**MgZnSe2 (P3m1): finding the biaxial strain in the (0001) plane that gives a chosen minimum direct gap**

The question here is at which biaxial strain in the (0001) plane the minimum direct gap of MgZnSe2 (P3m1) reaches 2.57 eV, within 0.01 eV. We answer it with HSE06@PBE calculations in GPAW. Before these calculations, all structures were relaxed with PBEsol. Only the settings -1, 0, +1 and +2 % were available for the runs.

The first run, at 0 %, gives 2.64 eV. Because the value lies above the target and the direction is not yet known, we add a run at +1 %. It yields 2.57 eV. This is within the tolerance of the target, so the search ends here.